We want to know at which pressure the lattice parameter a of AgInTe2 (I-42d) reaches 6.471 Å, within 0.005 Å. We answer this with rMS-RPBEl calculations in VASP 6.6.1. Runs are available at 0, 0.5, 1, 1.5 and 2 GPa and at no other settings.

Starting at 0 GPa, we get a result of 6.524 Å.

The value obtained so far is too high. Since pressure usually shortens the lattice parameters, the next run uses 0.5 GPa, which gives 6.496 Å.

Drawing a straight line through the last two points puts the target near 0.95 GPa. We run the closest available setting, 1 GPa, and obtain 6.470 Å.

That is within the tolerance, and the search stops here, after three runs in total.